At which biaxial strain in the (0001) plane does the maximum zone-centre phonon frequency without LO shift of AuSn (NiAs type) come to 159.82 cm⁻¹, within 0.80 cm⁻¹? We answer this with calculations using r2SCAN in the unnamed code. The setup permits runs at -2.4, -1.2, 0, +1.2 and +2.4 %. No intermediate or further settings enter the calculation.

The first run, at 0 %, gives 157.65 cm⁻¹. This is too low, and one run does not show which way to go, so we make a second run at +2.4 %. It gives 165.61 cm⁻¹. A straight line through the last two runs reaches the target at about +0.7 %. The nearest available setting is +1.2 %, and it gives 161.87 cm⁻¹. The target of 159.82 cm⁻¹ lies between the results for the neighbouring settings 0 % and +1.2 %, but neither result falls within the tolerance. The closest is +1.2 % with 161.87 cm⁻¹. A straight line between the two results reaches the target at about +0.6 %.